Which of these 13 films that contain sulfur has an ionisation energy of 6.096 eV, within 0.060 eV? We'll check them one by one, using PBE in VASP 6.6.1. First, the mean nearest-neighbour distance of each candidate. These come from earlier calculations.

```
candidate,crystal structure,film,mean nearest-neighbour distance (Å)
In4SeS5(100),C2,19.5 Å,2.5772
Mg2SeS(11-20),R3m,8.3 Å,2.4388
Ti2SO3(100),–,"9 Å, S at the surface",1.9706
Sn3S2O4(100),–,"7 Å, S at the surface",2.1512
KBiS2(11-20),R-3m,6.2 Å,2.8826
PbS(110),rock salt,8.5 Å,2.7553
NaSbSeS(11-20),R3m,6.1 Å,2.5950
Ag2SO4(001),Fddd,9.2 Å,1.7262
MgZn3SeS3(11-20),R3m,5.9 Å,2.3308
Sn2TeS3(110),Imm2,5.4 Å,2.5601
ZnS(10-10),–,"10 Å, S at the surface",2.2959
MgHg4S5(11-20),R3m,8.4 Å,2.4834
K2TaAgS4(010),Fddd,10.1 Å,2.5455
```

For films that contain sulfur, a larger mean nearest-neighbour distance mostly goes with a lower ionisation energy. That is what earlier results show. So it guides our choice. Let's begin with Ag2SO4(001). We get 6.397 eV. That's above the target. We go for a larger mean nearest-neighbour distance: Sn3S2O4(100), with 2.1512 Å. Result: 6.120 eV. That is within the tolerance of the target. So we have found it, after two runs.